# Search over biaxial strain in the plane normal to [111] for a target volume per atom in Pb (fcc)

The following runs, performed with PBEsol in the unnamed plane-wave code, seek the biaxial strain in the plane normal to [111] that brings the volume per atom of Pb (fcc) to 30.7 Å³, with a tolerance of 0.1 Å³. Calculations are available only at the following settings: -1.67, -1.25, -0.42, 0, +0.42 and +2.08 %.

The initial setting is 0 %, and the corresponding result is 30.0 Å³.
So far the result is too low. It is known that stretching a crystal usually gives it more volume. The search therefore moves to +2.08 %, which yields 30.7 Å³.
The result is within the tolerance, so no further run is needed. In total, two runs were made.